Which of 14 indium-doped crystals has a maximum gap near the Fermi level of 1.354 eV, within 0.090 eV? The maximum gap near the Fermi level is calculated with LDA in CP2K, one candidate at a time. The table below collects the change in volume per atom for every candidate, as found in earlier calculations.

| candidate | crystal structure | defect | change in volume (%) |
|---|---|---|---|
| Ga3AlAs4 | Pmm2 | In-doped, cell of 32 atoms | 1.400 |
| GeSiC2 | P-4m2 | In-doped, cell of 32 atoms | 2.226 |
| Sc2AlGaN4 | I-4 | In-doped, cell of 32 atoms | 2.458 |
| Y2CdS4 | spinel | In-doped, cell of 28 atoms | 0.081 |
| SiGeO4 | I-4 | In-doped, +2.25% biaxial strain in the (001) plane, cell of 24 atoms | 3.298 |
| Al2CdS4 | spinel | In-doped, cell of 28 atoms | 2.208 |
| Pb2SeS | R-3m | In-doped, cell of 28 atoms | -0.972 |
| SiC | zinc blende | In-doped, cell of 32 atoms | 3.080 |
| Zn2Si2As3P | C2 | In-doped, cell of 48 atoms | 1.317 |
| Si4SnC5 | P3m1 | In-doped, cell of 40 atoms | -0.038 |
| MgSnAsP | I2_12_12_1 | In-doped, cell of 32 atoms | 0.148 |
| GaAgTe2 | I-42d | In-doped, cell of 32 atoms | 1.269 |
| AlBiO3 | R3c | In-doped, cell of 40 atoms | 4.191 |
| GaAs | zinc blende | In-doped, cell of 54 atoms | 0.855 |

For indium-doped crystals, earlier results suggest that change in volume per atom and maximum gap near the Fermi level rise together: a larger change in volume per atom usually means a larger maximum gap near the Fermi level. This is how the candidates are chosen.

For In-doped MgSnAsP, the first candidate, the result is 0.937 eV. Too low, so a larger change in volume per atom is wanted next. In-doped GaAgTe2, with 1.269 %, gives 0.218 eV. Contrary to the rule of thumb, In-doped GaAgTe2 lands further from the target. The change in volume per atom is clearly not all that counts. We continue. Since the value lies below the target, we take In-doped SiC, whose change in volume per atom is larger at 3.080 %. Its result is 1.390 eV. Since this lies within the tolerance, the search ends with this crystal.